Among 14 crystals that contain tellurium, a crystal with a formation energy of −0.903 eV/atom within 0.100 eV/atom is sought. The candidates are calculated one after another with r2SCAN in VASP. The following table gives the mean atomic mass of every candidate, which is known in advance.

```
candidate             mean atomic mass (u)
Zn6Te5S (P-4m2)                         89
ScAgTeS (I2_12_12_1)                    78
Ag2HgSiTe3Se (Cm)                      113
Zn2AlCuTe4 (Ama2)                       91
GeSb2Te4 (R-3m)                        118
Mg3Zn3TeS5 (P3m1)                       46
CdPb3Te2Se2 (Cm)                       143
BiSb2As5Te6 (Pm)                       114
Mg5TeS4 (I4/m)                          38
GaPbBiTe4 (I-4m2)                      142
TiCdCu2Te4 (I-42m)                     100
BaLiLaTeO6 (F-43m)                      51
NbTeS (R3m)                             84
LaTeO (Cmce)                            94
```

For crystals that contain tellurium, it is known from earlier results that the formation energy is mostly higher where the mean atomic mass is higher. This relation served as a guide in the search.

The first candidate is Ag2HgSiTe3Se, for which a formation energy of −0.178 eV/atom is obtained.

The value is too high, and NbTeS, having a lower mean atomic mass of 84 u, is therefore examined. It gives −0.858 eV/atom.

The target of −0.903 eV/atom is reached within the tolerance, and the search was completed after two runs with this crystal.